Using SIESTA 5.4.2 with PW91, we search for the thickness of a film with (001) faces at which the ionisation energy of ScN (rock salt) equals 3.126 eV, allowing 0.009 eV. We used structures previously relaxed at the PBE level. Runs can be performed at 4.5, 6.8, 9 and 11.3 Å, but not at any intermediate setting.

The first calculation, at 9 Å, yields 3.284 eV. This is too high, and one run does not show which way to go, so we try 6.8 Å, which gives 3.264 eV. The trend is right but the step was too short, so we run at 4.5 Å and get 3.131 eV. This matches the target of 3.126 eV within the tolerance, so the search ends.